Which of 10 films with (0001) faces reaches a minimum direct gap of 0.489 eV within 0.100 eV? We answer this by calculating each candidate in turn with PBE in the unnamed plane-wave code. From earlier calculations, the mean nearest-neighbour distance of each candidate is known:

| candidate | crystal structure | film | mean nearest-neighbour distance (Å) |
|---|---|---|---|
| Sn3N4(0001) | P6_3/m | 6.9 Å | 2.02 |
| Sc2O3(0001) | R-3c | 4.8 Å | 1.96 |
| Rh2O3(0001) | R-3c | 9.3 Å | 1.99 |
| La2O3(0001) | P-3m1 | 12.4 Å | 2.44 |
| InMo3Te3(0001) | P6_3/m | 9.2 Å | 2.78 |
| Mg2TiGeO6(0001) | – | 9 Å, Ge at the surface | 1.84 |
| SnO2(0001) | P3_121 | 12.8 Å | 1.98 |
| Mg2TiSnO6(0001) | – | 9 Å, Sn at the surface | 1.91 |
| TiGe(0001) | P6_3/mmc | 7.6 Å | 2.52 |
| MgGeO3(0001) | R-3 | 4.6 Å | 1.91 |

Earlier work on films with (0001) faces shows the minimum direct gap mostly falling as the mean nearest-neighbour distance rises, so candidates with a larger mean nearest-neighbour distance are expected to have a smaller minimum direct gap.

1. We begin with La2O3(0001), which gives 4.100 eV.
2. Since the value lies above the target, we choose a larger mean nearest-neighbour distance and calculate InMo3Te3(0001) (2.78 Å), which gives 0.174 eV.
3. The value falls short, so we move to TiGe(0001), with a smaller mean nearest-neighbour distance of 2.52 Å. It returns 0.437 eV.

With this result the search finds its crystal and stops after three runs.